For TaMo2SnS8 (P-6m2), we look for the share of S replaced by Se that brings the density to 5.929 g/cm³, to within 0.100 g/cm³, using LDA calculations in the unnamed plane-wave code. Runs can be done only at 0, 37.5, 50, 75 and 100 %, and at no other settings.

First up is 0 %, giving 5.678 g/cm³. Run one used an extreme setting, and its value was too low. That leaves settings on one side only, and 50 % comes next, giving 6.651 g/cm³.

Since the target falls between the results at 0 % and 50 %, we try 37.5 %, which lies in between. The result is 6.394 g/cm³. No setting hits the target. 0 % and 37.5 % are neighbouring settings whose results bracket 5.929 g/cm³, but neither is within tolerance. The closer one is 0 %, at 5.678 g/cm³, and a straight line between the two results crosses 5.929 g/cm³ at about 13 %.

The table that follows gathers the runs described above, listed in the order they were made.

| share replaced (%) | density (g/cm³) |
|---|---|
| 0 | 5.678 |
| 50 | 6.651 |
| 37.5 | 6.394 |